Which share of Sb replaced by As gives the wanted mean nearest-neighbour distance for AlGaIn2Sb4 (Pmm2)

I want the share of Sb replaced by As at which the mean nearest-neighbour distance of AlGaIn2Sb4 (Pmm2) reaches 2.603 Å, within 0.010 Å. I calculate it with PBEsol in VASP 6.6.1. My choice is limited to 0, 25, 62.5, 87.5 and 100 %.

First run, at 87.5 %: 2.524 Å. The value is too low, and one run gives no direction. Second run at 100 %: 2.511 Å. From a straight line through the last two runs: about 12 %. Next run at 0 %, the closest I can use. Result: 2.707 Å. A straight line through the last two runs reaches the target at about 53 %. The nearest setting available is 62.5 %, which gives 2.560 Å. The target sits between the results at 0 % and 62.5 %. So I run 25 %. Result: 2.599 Å. This is close enough to 2.603 Å. The search ends after five runs.